### Matching a required longitudinal speed of sound within crystals that contain titanium

Goal: pick, from 10 crystals that contain titanium, a crystal with a longitudinal speed of sound of 6.659 km/s within 0.100 km/s. The longitudinal speed of sound comes from SevenNet-l3i5+D3(BJ) runs in SevenNet, one candidate at a time.

The table below lists the volume per atom of each candidate from earlier calculations.

```
candidate       structure  volume per atom (Å³)
TiSnPb2O6          P4/mmm                 13.03
Mg3Ti2ZnSi2O12         P1                 10.95
Ti2SN2             Cmc2_1                 16.89
ZrHfTiSnO8             P2                 13.55
Hf3TiSe8               P1                 21.47
Ba2HfTiSe6          Fm-3m                 26.71
BaSrTiSnO6            I-4                 13.22
MgTi2NiO6              R3                 10.25
Ti2NiPtGe2          P-4m2                 15.90
BaSrZrTiO6          F-43m                 13.59
```

Among crystals that contain titanium, those with a larger volume per atom mostly have a lower longitudinal speed of sound, according to earlier results. We use this to choose the next candidate.

Starting with Hf3TiSe8, we obtain 3.637 km/s.

Below target. Next comes MgTi2NiO6, with a smaller volume per atom (10.25 Å³), and the result is 7.785 km/s.

The straight line through the two latest results hits the target near a volume per atom of 13.30 Å³. BaSrTiSnO6, at 13.22 Å³, is the nearest remaining choice and returns 6.640 km/s.

That value meets the target, which identifies this crystal and ends the search.